The goal is the biaxial strain in the (10-10) plane that brings the volume per atom of Mg2Zn3O5 (R3m) to 11.87 Å³, within 0.02 Å³. We calculate with PBEsol in VASP. The data set contains runs at -3, -2, -1 and 0 % only.

We start at -1 % and obtain 11.74 Å³.

So far the result is too low. Because stretching a crystal usually gives it more volume, the next run uses 0 % and obtains 11.86 Å³. This lies within the tolerance, so the search stops.